# Crystals that contain chlorine: looking for a given bulk modulus

We are looking for a crystal among 13 crystals that contain chlorine whose bulk modulus is 18 GPa, give or take 2 GPa. Each candidate is calculated separately with PET-OMAD-S+D3(BJ) in UPET 0.3.1.

Earlier calculations give the formation energy for each of the candidates, as listed below.

```
candidate,structure,formation energy (eV/atom)
NaLiCl2,P4/mmm,-1.9245
Zn2PCl,P3m1,-0.3697
Cs4Pb4BrCl11,Pm,-1.6327
Zn2NCl,R3m,-0.3429
Cs2Sn2Br3Cl3,P4mm,-1.5145
CsRbAgSbCl6,F-43m,-1.3868
BaCl2,CdI2 type,-2.5845
HfSnCl8,P-1,-1.4845
Cd3Bi2S2Cl8,C2/m,-0.9654
Mg2ZnCl6,C2/m,-1.7368
Mg3Bi2S2Cl8,C2/m,-1.2946
Cu4BrCl3,P-43m,-0.3593
Cu4Br3Cl,P-43m,-0.3240
```

We can use a trend from earlier results here. For crystals that contain chlorine, those with a higher formation energy mostly also have a higher bulk modulus. The first candidate is Cu4Br3Cl, and its bulk modulus comes out as 63 GPa. The value is above the target, so we go to a lower formation energy. NaLiCl2, with -1.9245 eV/atom, gives 33 GPa. Since the result is too high, the next candidate should have a lower formation energy. We take BaCl2 (-2.5845 eV/atom) and get 18 GPa. Its value is close enough to 18 GPa, which makes it the crystal we wanted. The search took three runs.